Here the question is at which share of Al replaced by Sc the mean nearest-neighbour distance of AlN (zinc blende) comes to 1.95 Å (within 0.01 Å). Calculations with LDA in SIESTA provide the answer. Runs are available at 0, 25, 50, 75 and 100 % and at no other settings.

At 25 %, the starting point, the result is 1.92 Å.

That falls short of the target. To find out which way the setting should move, we ran a second calculation at 75 %, which gives 1.98 Å.

The linear estimate based on the last two runs is about 50 %. Running at 50 %, the nearest setting on offer, gives 1.95 Å.

The run at 50 % gives 1.95 Å, which meets the target, so we stop here after three runs.